### Finding the biaxial strain in the (001) plane that gives MnIr (P4/mmm) a target maximum atomic spin moment

This search looks for the biaxial strain in the (001) plane at which MnIr (P4/mmm) reaches a maximum atomic spin moment of 3.05 μB, within 0.01 μB. I ran the calculations with SCAN in VASP 6.6.1. Only the settings -2.4, -1.2, 0, +1.2 and +2.4 % are open to me for calculations.

The first run, at 0 %, gave 2.98 μB. With the value too low and only one run done, I chose +2.4 % as a probe. It gave 3.12 μB. The linear estimate from the two latest runs is +1.2 %. Taking the nearest setting, +1.2 %, I obtained 3.05 μB. The result lies within the tolerance of the target, so no further runs are needed.

All of the runs above are summarized in the following table, in chronological order.

| strain (%) | max. spin moment of an atom (μB) |
|---|---|
| 0 | 2.98 |
| 2.4 | 3.12 |
| 1.2 | 3.05 |